## CaPt5 (P6/mmm): the biaxial strain in the (11-20) plane at which a target strain normal to the plane is reached

The question is at which biaxial strain in the (11-20) plane the strain normal to the plane of CaPt5 (P6/mmm) reaches 1.002 %, within 0.200 %. It is answered by PBEsol calculations in VASP 6.6.1. Runs may be carried out at -2, -1, +1 and +2 %, and at no other settings.

A starting run at -2 % yields 2.155 %. It is known that a crystal that is stretched in a plane usually gets thinner across it. With the current value too high, the search was therefore moved to +1 %, which gave -0.837 %.

A straight line through the last two runs reaches the target at about -0.8 %. The nearest available setting, -1 %, gives 0.970 %. With this, the target of 1.002 % is met within the tolerance, and the search is ended.